**Which pressure brings the density of CrGe (P2_13) to its target value**

We have been determining, by calculation with PBEsol in the unnamed plane-wave code, which pressure gives CrGe (P2_13) a density of 7.87 g/cm³ to within 0.02 g/cm³. The set of settings we were able to run comprises -2, -1, 0, 0.3, 0.7, 1.5, 3, 5, 7.5 and 10 GPa and nothing else.

The first run, at 0 GPa, gave 7.97 g/cm³.

The value obtained so far was too high, and since pressure raises the density, the search moved to -2 GPa, which gave 7.88 g/cm³. This lies within the tolerance, so the search ended here after two runs.